## Matching a set substitution energy within lead-doped crystals

Question: which of 11 lead-doped crystals has a substitution energy of 2.56 eV, within 0.10 eV? We calculate the substitution energy with r2SCAN in VASP, one candidate at a time. The table lists the change in volume per atom of every candidate, taken from earlier calculations.

```
candidate  crystal structure                      defect  change in volume (%)
TaNbMo2P4               Amm2  Pb-doped, cell of 24 atoms                   4.7
Al3BiSbAs               P3m1  Pb-doped, cell of 24 atoms                   3.1
AlGeP                   P3m1  Pb-doped, cell of 24 atoms                   2.7
GaCuSn2O6                 R3  Pb-doped, cell of 40 atoms                   4.0
Nb6AlGa                 Pm-3  Pb-doped, cell of 32 atoms                   1.5
SrAgAs              P6_3/mmc  Pb-doped, cell of 24 atoms                   3.7
NbAlWC                P6_3mc  Pb-doped, cell of 32 atoms                   1.9
Ga4Sb3P                P-43m  Pb-doped, cell of 32 atoms                   2.7
SnSbPS6                   R3  Pb-doped, cell of 36 atoms                   0.5
Na3ClO                 Pm-3m  Pb-doped, cell of 40 atoms                   4.2
In                       bcc  Pb-doped, cell of 32 atoms                   0.8
```

Earlier results on lead-doped crystals link the two properties. Where the change in volume per atom is larger, the substitution energy is mostly higher as well, and this guides which candidate to try. We start with Pb-doped Nb6AlGa, which gives 1.12 eV. Since that is too low, we pick a crystal with a larger change in volume per atom, namely Pb-doped AlGeP at 2.7 %. It gives 1.21 eV. Below target. Next is Pb-doped GaCuSn2O6, with a larger change in volume per atom of 4.0 %. Result: 2.60 eV. So this is the crystal we were looking for.